The aim is to find the pressure at which Cu (fcc) has a volume per atom of 11.135 Å³, to within 0.010 Å³. Each trial setting is calculated with PBEsol using the unnamed code. Runs are available at 0, 1.5, 3 and 4.5 GPa and at no other settings.

A first calculation at 4.5 GPa returns 11.039 Å³. The value obtained so far is too low. Since pressure lowers the volume per atom, the next run uses 1.5 GPa, which gives 11.223 Å³. From the last two results, a linear estimate places the target at roughly 2.9 GPa. The run at 3 GPa, the nearest available setting, yields 11.129 Å³. The target is reached at 3 GPa, where the result is 11.129 Å³. In total the search needed three runs.